## Finding the biaxial strain in the (001) plane that gives NaInO (P4/mmm) a chosen Fermi velocity

For NaInO (P4/mmm), the biaxial strain in the (001) plane is to be found at which the Fermi velocity comes to 5.198 ×10⁵ m/s ± 0.010 ×10⁵ m/s. Each setting is calculated with PBE+SOC in FLEUR MaX-R8.1. Structural relaxation was not part of these runs. It had been done before, with PBE. We can perform runs at -1.5, -0.75, 0, +0.75 and +1.5 %, but at no other settings.

The first run, at -0.75 %, gives 5.262 ×10⁵ m/s. Since the result is too high and the direction of change is not yet known, a second setting, -1.5 %, is tested. It gives 5.334 ×10⁵ m/s. A straight line through the last two runs reaches the target at about -0.08 %. The nearest available setting is 0 %, which gives 5.198 ×10⁵ m/s. The deviation from the target is now within the tolerance. The search therefore ends after three runs.